Using LDA (VWN) in FLEUR, we look for the shear strain between [001] and [110] at which the minimum direct gap of MgO (rock salt) comes to 4.58 eV, with a tolerance of 0.01 eV. The calculations use crystal structures that we relax beforehand with HSE06. We can only run the calculations at 0, +1.8, +3.6 and +5.4 %.

The search starts at 0 %, where the result is 4.73 eV. I start at one end of the range, and the result is too high. This leaves settings on one side only. With +1.8 %, the value becomes 4.66 eV.

A straight line through the last two runs reaches the target at about +3.9 %. The nearest available setting is +3.6 %, which gives 4.58 eV. This meets the target of 4.58 eV within the tolerance, and the search finishes after three runs.